Finding the biaxial strain in the (11-20) plane that gives TeO3 (R-3c) a chosen minimum direct gap

At which biaxial strain in the (11-20) plane does the minimum direct gap of TeO3 (R-3c) reach 4.009 eV, within 0.030 eV? This section answers the question with evGW0@PBEsol calculations in VASP. Before these calculations, the structures had been relaxed with another method, r2SCAN. Keep in mind that the settings are fixed in advance. Only -4.5, -3, -1.5 and 0 % can be used.

The search begins with a run at 0 %, which gives 3.349 eV. The first run used a setting at one end of the range, and its value came out too low. Only settings on one side remain, so the next run uses -1.5 %. It gives 3.657 eV. Following a straight line through the last two points, the target should lie near -3.2 %. So the next run is at -3 %, the closest setting, and gives 3.930 eV. The last step went the right way but not far enough. The next run goes further, to -4.5 %, and gives 4.022 eV. With this result close enough to 4.009 eV, the search ends after four runs.